## Picking a candidate from crystals that contain boron with a given band gap

Out of 10 crystals that contain boron, the goal is one with a band gap of 2.326 eV, within 0.040 eV. Candidates are calculated one after another with optB86b-vdW in VASP.

Earlier calculations give the following mean nearest-neighbour distances for the candidates:

| candidate | structure | mean nearest-neighbour distance (Å) |
|---|---|---|
| InBPN | P-6m2 | 1.978 |
| GaBSbAs | R3m | 2.238 |
| GaBPN | P-6m2 | 1.852 |
| SrPt6B2 | P6/mmm | 2.257 |
| YPt6B2 | P6/mmm | 2.244 |
| AlB3N4 | P-6m2 | 1.565 |
| ZrB2 | P6/mmm | 2.067 |
| AlBPN | P-6m2 | 1.830 |
| TaB2 | P6/mmm | 2.004 |
| Cr3B4 | Immm | 1.924 |

A rule of thumb from earlier work on crystals that contain boron: where the mean nearest-neighbour distance is larger, the band gap is mostly smaller. This guides the choice here.

The calculation for ZrB2, the first candidate, gives 0.000 eV. The result is below the target, so I moved to a crystal with a smaller mean nearest-neighbour distance, namely AlB3N4 (1.565 Å). That gives 2.341 eV. So this crystal is the one, found after two runs.